Among 10 crystals of 5 elements, which one has a band gap close to 0.6 eV? We accept anything within 0.1 eV. Each run is an MS2 calculation in GPAW. All structures had already been relaxed with PBEsol. The values here were calculated on those structures.

For each candidate, the mean atomic mass is already known. Here it is:

| candidate | structure | mean atomic mass (u) |
|---|---|---|
| Al2In3BSb3P3 | P31m | 72 |
| Cs2CdSnBr5Cl | Amm2 | 93 |
| BaSrZrHfO6 | F-43m | 59 |
| Ni2AgAuPd2Sn2 | P3m1 | 109 |
| Al2GaIn2As2P3 | Pm | 60 |
| ZnCu2SnSe2S2 | P1 | 67 |
| MgZn2CdSe2S2 | P3m1 | 61 |
| Al2Ga2SbAs2P | Cm | 62 |
| AlGaIn3As2P3 | Pm | 68 |
| ZnCdWMoO8 | P2 | 49 |

Earlier results give us a hint for crystals of 5 elements. Those with a higher mean atomic mass mostly have a smaller band gap. We let this guide the choice.

The search begins with Ni2AgAuPd2Sn2. Its band gap is 0.0 eV.

Too low. We move to Cs2CdSnBr5Cl, whose mean atomic mass is lower at 93 u. That gives 0.7 eV.

That is close enough to the target. This crystal is the one, and it took two runs to find.